This section describes a search among 10 crystals of four elements for an effective hole mass of 0.416 mₑ, within a tolerance of 0.070 mₑ. Each candidate was calculated in turn with LAK as implemented in VASP. Before these calculations, the structures were relaxed with a different method, PBEsol.

From earlier calculations, the minimum direct gap of each candidate is known. We list these values here.

| candidate | structure | minimum direct gap (eV) |
|---|---|---|
| Y2Sc2InN5 | Cm | 2.012 |
| ScAl2InO6 | P-3m1 | 4.082 |
| ZrHfGe2O8 | P-4m2 | 4.122 |
| YAl2InN4 | R3m | 2.547 |
| Ge4PbTe3Se2 | Cm | 0.490 |
| SrTi2PbO6 | P4mm | 3.039 |
| Al4SbAs2P | Pm | 1.424 |
| LiAg2PS4 | I-42m | 2.282 |
| HfSi2GeO8 | I-4m2 | 2.490 |
| NaAg2PS4 | I-42m | 2.740 |

For crystals of four elements, earlier results indicate that the effective hole mass is mostly larger where the minimum direct gap is larger. The choice of candidates follows this trend.

1. The first candidate is YAl2InN4, whose effective hole mass comes out as 0.715 mₑ.
2. The value lies above the target. A crystal with a smaller minimum direct gap is therefore next: LiAg2PS4, whose minimum direct gap is 2.282 eV. It gives 1.058 mₑ.
3. The rule of thumb fails for LiAg2PS4, whose result lies further from the target. The minimum direct gap alone does not determine the outcome, so we proceed with further candidates. Since the result is too high, we moved to a smaller minimum direct gap and calculated Al4SbAs2P (1.424 eV), obtaining 0.369 mₑ.

That matches the target of 0.416 mₑ, so this is the crystal sought, found after three runs.